### Dependence of the volume per atom of In2Se2S (P-3m1) on biaxial strain in the (0001) plane

The question is at which biaxial strain in the (0001) plane the volume per atom of In2Se2S (P-3m1) reaches 23.7 Å³, within 0.1 Å³. Calculations with PET-OMat-S+D3(BJ) in UPET 0.3.1 answer it. Calculations are available only at -2, -1, 0, +1 and +2 %, so the answer must be chosen from these settings.

In the first run, at 0 %, the value obtained is 24.4 Å³. It is known that stretching a crystal usually gives it more volume. The present value is too high, so the search moves to -1 % and obtains 24.1 Å³. A linear estimate from the last two results puts the target at about -2.3 %, so the run is made at -2 %, the closest setting available, and gives 23.7 Å³. This agrees with the target of 23.7 Å³ within the tolerance, so the search ends after three runs.